The aim is to find the strain along [100] under uniaxial stress at which NiCu (P4/mmm) has a Fermi velocity of 2.70 ×10⁵ m/s (within 0.01 ×10⁵ m/s), using PBEsol calculations carried out with the unnamed plane-wave code. Runs are restricted to 0, +1, +2 and +3 %.

At 0 %, the initial value is 2.81 ×10⁵ m/s.

Here the opening run sat at a limit of the range and came out too high. The search therefore turns to the remaining side, where +2 % gives 2.70 ×10⁵ m/s.

That is close enough to 2.70 ×10⁵ m/s, and the search concludes after two runs.